## Which of the crystals that contain aluminium has the wanted Young's modulus

Among 11 crystals that contain aluminium, we looked for one with a Young's modulus of 196 GPa, within 5 GPa. The Young's modulus was calculated with MACE-MPA-0 in MACE, candidate by candidate.

The volume per atom of every candidate was already known from earlier calculations. Here they are.

| candidate | structure | volume per atom (Å³) |
|---|---|---|
| TiAl2Cu | P4/mmm | 14.595 |
| AlCoCuRh | F-43m | 12.640 |
| AlGa7P6N2 | R3m | 18.333 |
| AlCuAg2 | P3m1 | 15.955 |
| MnZn2Al2Ni3 | P4/mmm | 12.359 |
| AlInS3 | C2/m | 21.487 |
| ScAl3Ga4O12 | P1 | 10.762 |
| Al3Co | R-3m | 14.166 |
| Al6As3P2N | P3m1 | 20.329 |
| Al3CoRh | P3m1 | 14.717 |
| Al8InPb3 | P-3m1 | 22.255 |

Earlier results for crystals that contain aluminium showed a pattern. Those with a larger volume per atom mostly had a lower Young's modulus. This guided the choice. A first calculation on AlGa7P6N2 gave a Young's modulus of 112 GPa. Below the target. A crystal with a smaller volume per atom was needed. We took AlCoCuRh (12.640 Å³), which gave 178 GPa. Fitting a straight line to the last two results gave a volume per atom of about 11.087 Å³. The next run was on ScAl3Ga4O12, with 10.762 Å³. The value was 200 GPa. This was the crystal we were looking for. The search stopped.